## Screening crystals of space group I-42m for a target minimum direct gap

Among 10 crystals of space group I-42m, we look for one with a minimum direct gap within 0.10 eV of 0.54 eV. Calculations with r2SCAN+rVV10 in VASP 6.6.1 are run for one candidate at a time. Before these calculations, the structures had been relaxed with PBE.

For all candidates, the mean atomic mass is known in advance:

```
candidate   mean atomic mass (u)
LaScAl2O6                   33.4
LaLuAl2O6                   46.4
TiCdCu2Te4                  99.7
NaMn2InSe4                  70.4
CdCu2SiTe4                  97.2
KLaTi2O6                    37.0
NaMn2InTe4                  94.8
NaMn2InS4                   47.0
GeSn3O8                     46.4
Tl2CdSnTe4                 143.8
```

Among crystals of space group I-42m, a higher mean atomic mass mostly goes with a smaller minimum direct gap, according to earlier results. We use this to choose the next candidate.

For the first candidate, GeSn3O8, the calculation gives 1.34 eV. To bring the value down, we pick a crystal whose mean atomic mass is higher: NaMn2InSe4, at 70.4 u. The result is 2.05 eV. For NaMn2InSe4, the value went the wrong way, contrary to the rule of thumb. The mean atomic mass clearly does not decide everything, and we go on. To bring the value down, we pick a crystal whose mean atomic mass is higher: TiCdCu2Te4, at 99.7 u. The result is 0.63 eV. No further crystals need to be checked, since this one is within the tolerance of the target.